Searching crystals that contain sulfur for a target density

Among 12 crystals that contain sulfur, I want one whose density is 6.330 g/cm³, within 0.200 g/cm³. I run PET-OMAD-S in UPET 0.3.1, one candidate after another.

The mean atomic mass is known in advance for all candidates:

| candidate | mean atomic mass (u) |
|---|---|
| Li2Ga2SeS3 (Cm) | 41 |
| Sr2CaS3 (P-3m1) | 52 |
| KY2CuS4 (Cmcm) | 51 |
| Pt2TeS (P2_1/m) | 137 |
| Hg4Te3S (P-43m) | 152 |
| ZnSnPb3S5 (I4mm) | 97 |
| Zn3TeS2 (P3m1) | 65 |
| CdPbS2O6 (Pm) | 48 |
| ZnHgSeS (P3m1) | 94 |
| In2CdS4 (I-4) | 67 |
| MgZn3Se2S2 (Cm) | 55 |
| Zn5Te2SeS2 (I-4m2) | 73 |

I rely on a trend seen in earlier results for crystals that contain sulfur: a higher mean atomic mass usually means a higher density.

Starting with Zn3TeS2: 4.880 g/cm³. That is below the target. Next is ZnHgSeS, with a higher mean atomic mass of 94 u. Result: 6.592 g/cm³. That is above the target. Next is Zn5Te2SeS2, with a lower mean atomic mass of 73 u. Result: 5.201 g/cm³. I made three runs in total and found nothing. Judging by those results and the search rule, the wanted mean atomic mass lies between 73 u and 94 u. I have no untried candidate there. The closest I got was 6.592 g/cm³, for ZnHgSeS.